## Pressure needed for a chosen Fermi velocity in ZrN (rock salt)

Target: a Fermi velocity of 10.69 ×10⁵ m/s for ZrN (rock salt), within 0.03 ×10⁵ m/s. I vary the pressure and calculate with PBE, using CP2K. My choice is limited to 0, 4, 8 and 16 GPa.

First run, at 8 GPa: 10.47 ×10⁵ m/s. The result is too low. With only one point I do not know which way to move, so I run 16 GPa: 10.71 ×10⁵ m/s. This is close enough to 10.69 ×10⁵ m/s. The search ends after two runs. An interpolation between runs puts 10.69 ×10⁵ m/s at about 15.33 GPa.